The target is a density of 7.987 g/cm³ for MoSbP (Cmc2_1). A deviation of up to 0.010 g/cm³ is acceptable. We change the biaxial strain in the (100) plane and calculate with MACE-MPA-0 in MACE 0.3.16. Only the following settings can be chosen for a run: -2.4, -1.6, -0.8 and 0 %.

First we try 0 %. We obtain 7.769 g/cm³. The current value is too low. Here the physics helps, since stretching a crystal usually lowers its density. The next setting is therefore -0.8 %. It gives 7.845 g/cm³. From the last two runs, a linear estimate gives about -2.29 %. The nearest available setting is -2.4 %. It yields 7.989 g/cm³. -2.4 % is the answer. It gives 7.989 g/cm³, which meets the target of 7.987 g/cm³. This took three runs.

The table below lists every run described above, in the order in which it was made.

| strain (%) | density (g/cm³) |
|---|---|
| 0 | 7.769 |
| -0.8 | 7.845 |
| -2.4 | 7.989 |